For ScInN2 (C2), the question is which share of In replaced by Ga gives a mean nearest-neighbour distance of 2.268 Å within 0.006 Å. It is answered with PBE calculations, run in VASP 6.6.1. The choice is limited to 0, 33.3, 66.7 and 100 %, since these are the only settings at which runs can be made.

The result of the first run, at 33.3 %, is 2.226 Å. With the result too low and only one point so far, a second run at 100 % is needed. It yields 2.144 Å. The last step went the wrong way, so the next run is at 0 %, on the other side. It gives 2.267 Å. This meets the target of 2.268 Å within the tolerance, and no further runs are needed.